### Selection of a crystal with a required band gap from crystals that contain magnesium

The aim is to identify, among 15 crystals that contain magnesium, one whose band gap equals 3.0 eV within 0.1 eV. Each candidate is calculated separately in GPAW using PBEsol.

Previous calculations give the following values of the mean nearest-neighbour distance for the candidates.

```
candidate,structure,mean nearest-neighbour distance (Å)
MgSiAsP,I2_12_12_1,2.36
RbMgInP2,P-4m2,2.76
Li2Mg2BiAs,P-4m2,2.75
Mg2ZnO3,P-3m1,2.11
MgZn2O3,P6_3mc,1.97
MgZn3Se4,Cm,2.45
MgZn3O4,I-42m,1.97
MgZn3Cd4Te8,I-4m2,2.69
Mg2InCuS4,I-42m,2.36
Mg2Pb,antifluorite,2.95
MgZnPbS3,P3m1,2.63
Mg3Ag2P2S,P4/mmm,2.63
MgTiS3,Cm,2.37
MgCdSnO3,Pmm2,2.02
Mg2ZrTiO6,R3,1.99
```

In earlier results for crystals that contain magnesium, those with a larger mean nearest-neighbour distance have, for the most part, a smaller band gap. The selection of candidates takes this into account.

The first candidate is MgZn3Cd4Te8, whose band gap comes out as 0.9 eV. This lies below the target. With its smaller mean nearest-neighbour distance of 1.99 Å, Mg2ZrTiO6 is calculated next and gives 3.3 eV. From the last two results, a linear estimate suggests a mean nearest-neighbour distance of about 2.08 Å. The nearest candidate still available is Mg2ZnO3, with a mean nearest-neighbour distance of 2.11 Å. It returns 3.1 eV. This is close enough to the target of 3.0 eV, and the search concludes with this crystal after three runs.